Among 14 crystals that contain magnesium, which one reaches a minimum direct gap of 1.50 eV, within 0.10 eV? Candidates are calculated one by one with PBE+D3 in Quantum ESPRESSO 7.5. All calculations start from structures already relaxed with PBE. Already known for every crystal is the mean atomic mass, given in the table below.

| candidate | mean atomic mass (u) |
|---|---|
| Mg3ZnO4 (Cmmm) | 25 |
| Mg2GeSnO6 (R3) | 34 |
| Mg3ZnO4 (Pm-3m) | 25 |
| MgZn2O3 (Imm2) | 34 |
| Mg3ZnO4 (P4/mmm) | 25 |
| MgSiN2 (Pna2_1) | 20 |
| MgZnO2 (R3m) | 30 |
| MgZn2N2 (P-3m1) | 37 |
| MgZnSe2 (R3m) | 62 |
| Mg3ZnO4 (R-3m) | 25 |
| MgSiP2 (Pna2_1) | 29 |
| Mg4SiGe (R-3m) | 33 |
| Mg4Te3Se (Cm) | 70 |
| MgCdTe2 (P-4m2) | 98 |

To pick the next candidate, it helps that earlier results for crystals that contain magnesium show the minimum direct gap mostly falling as the mean atomic mass rises: a higher mean atomic mass tends to mean a smaller minimum direct gap.

I began with Mg3ZnO4 (Pm-3m) and got a minimum direct gap of 3.23 eV. To bring the value down, MgZnSe2 is next, as its mean atomic mass is higher (62 u). The result is 1.55 eV. Close enough: this is the crystal that was wanted.